A product of resistivity and mean free path of 13.33 ×10⁻¹⁶ Ω m², within 0.70 ×10⁻¹⁶ Ω m², is sought among 13 crystals of space group P-3m1 that contain carbon. Candidates are calculated one after another with PBEsol in the unnamed code.

The table lists the candidates with their volume per atom. The values come from earlier calculations.

```
candidate  volume per atom (Å³)
TiNbC2                   11.076
HfMo2C3                  10.745
ZrHf2C2N                 12.159
Zr2BC                    13.453
Ta3C2                    12.616
VWC2                      9.772
ZrHf2C3                  12.387
HfTi2C3                  10.687
Zr2TaC3                  12.058
Nb2VC3                   10.277
Hf2TiC3                  11.465
Ta2VC3                   10.251
HfW2C3                   10.789
```

In crystals of space group P-3m1 that contain carbon, the volume per atom and the product of resistivity and mean free path mostly rise together, as earlier results show. Those with a larger volume per atom thus tend to have a larger product of resistivity and mean free path. This guided the search. ZrHf2C2N is calculated first. Its product of resistivity and mean free path comes out as 15.69 ×10⁻¹⁶ Ω m². This is too high. A crystal with a smaller volume per atom is next. This is Zr2TaC3, with a volume per atom of 12.058 Å³. It gives 13.00 ×10⁻¹⁶ Ω m². This is the crystal that was looked for. No further crystals were checked.